The volume per atom of InAu4Bi (R3) is to be brought to 19.908 Å³, within 0.030 Å³, by adjusting the biaxial strain in the (0001) plane. Each run is a PET-OMat-S+D3(BJ) calculation in UPET. The available runs are limited to the settings -4.5, -3, -1.5 and 0 %.

A first run at 0 % gives 20.383 Å³. The last value was too high, and stretching a crystal usually gives it more volume. Accordingly, −1.5 % is tried next and yields 20.148 Å³. A linear estimate from the last two results places the target near −3.0 %. The closest setting that can be used is −3 %, which yields 19.927 Å³. That result lies within the tolerance, and the search is complete.